In this section, the strain along [110] under uniaxial stress was sought at which the volume per atom of AgInTe2 (I-42d) reached 34.17 Å³ to within 0.01 Å³. The runs were made with r2SCAN in the unnamed code. Only the settings 0, +0.75, +1.5 and +2.25 % were open to calculation.

At 0 %, the first calculation yielded 34.09 Å³. Because stretching a crystal usually gives it more volume, and the value up to this point was too low, +1.5 % was taken as the next setting. It yielded 34.25 Å³.

A straight line through the last two runs reached the target at about +0.75 %. The nearest available setting was +0.75 %, which gave 34.17 Å³. The result was therefore close enough to the target of 34.17 Å³, and no further runs were made.